The question is which of 9 crystals that contain zirconium has a maximum zone-centre phonon frequency without LO shift of 695 cm⁻¹, within 20 cm⁻¹. I calculated candidates one at a time using MACE-MPA-0 in MACE 0.3.16.

This table gives the mean atomic mass of each candidate, known before the search.

| candidate | structure | mean atomic mass (u) |
|---|---|---|
| ZrTiTa2O8 | Pmm2 | 52.42 |
| ZrTiGe2O6 | I4mm | 38.03 |
| ZrS | NiAs type | 61.64 |
| ZrWS4 | I-4 | 67.22 |
| ZrHf2VO8 | C2/m | 52.26 |
| ZrZnO3 | I4/mcm | 40.92 |
| Zr2Ti2CN3 | R-3m | 41.53 |
| ZrPdSi | P-62m | 75.24 |
| SrZrGa2O6 | R32 | 41.43 |

I chose the next candidate using a trend from earlier results for crystals that contain zirconium: where the mean atomic mass is higher, the maximum zone-centre phonon frequency without LO shift is mostly lower.

First candidate: Zr2Ti2CN3, with 581 cm⁻¹. Since the result is below the target, I picked ZrTiGe2O6, with a lower mean atomic mass of 38.03 u. Its result is 845 cm⁻¹. Drawing a straight line through the last two results points to a mean atomic mass near 40.02 u. I ran ZrZnO3, with 40.92 u, and got 887 cm⁻¹. The result for ZrZnO3 moved away from the target, against the rule of thumb, so mean atomic mass is not all that counts. I continued the search. To bring the value down I chose SrZrGa2O6, with a higher mean atomic mass (41.43 u). It gives 708 cm⁻¹. That is close enough to 695 cm⁻¹, so the search ends with this crystal.